**Reaching a target density in SiGe9 (R3m) by varying the strain along [11-20] under uniaxial stress**

Goal: a density of 5.109 g/cm³ for SiGe9 (R3m), within 0.006 g/cm³, by choosing the strain along [11-20] under uniaxial stress. Method: LDA, run in Quantum ESPRESSO. Only the settings -2, -1, 0, +1 and +2 % are open to us.

The first run, at 0 %, gives 5.173 g/cm³. At this point the value is too high. A known fact helps here: stretching a crystal usually lowers its density. It points the search toward +2 %. The value for +2 % is 5.112 g/cm³. This falls within the tolerance. No further runs are needed.